## Search over strain along [1-100] under uniaxial stress for a target density of SnSe2 (CdI2 type)

At which strain along [1-100] under uniaxial stress does the density of SnSe2 (CdI2 type) come to 6.17 g/cm³, within 0.01 g/cm³? Runs with SevenNet-0+D3(BJ) in SevenNet were made to find out. No runs were possible between or beyond the listed settings, which were -3, -1.5, 0, +1.5 and +3 %.

At 0 %, the first run gave 6.15 g/cm³. The value so far was too low. Since stretching a crystal usually lowers its density, the next run used -3 %, which gave 6.21 g/cm³. The last two runs, joined by a straight line, met the target near -1.0 %. The next run used -1.5 %, as near as was available, and gave 6.18 g/cm³. This met the target of 6.17 g/cm³: at -1.5 %, the value was 6.18 g/cm³, after three runs.